Finding the pressure that gives NaF (rock salt) a target band gap

Using G0W0@PBE in ABINIT 10.8.3, we looked for the pressure at which the band gap of NaF (rock salt) equals 11.527 eV to within 0.070 eV. Structure relaxation was done separately with r2SCAN before the calculations shown here. The calculations can only be carried out at 0, 2, 4 and 8 GPa, so the answer has to come from among these settings.

The first run, at 8 GPa, gives 11.715 eV. Since the extreme setting we began with gave a value that was too high, the search could only proceed in one direction. Running 2 GPa next gave 11.150 eV. Since the results at 2 GPa and 8 GPa bracket the target, we try 4 GPa, which lies between them, and get 11.378 eV. We have to stop here without a match. The settings 4 GPa and 8 GPa sit next to each other, and their results bracket the target of 11.527 eV, but both miss it by more than the tolerance allows. The better one is 4 GPa, at 11.378 eV, and a straight line between them crosses the target near 5.8 GPa.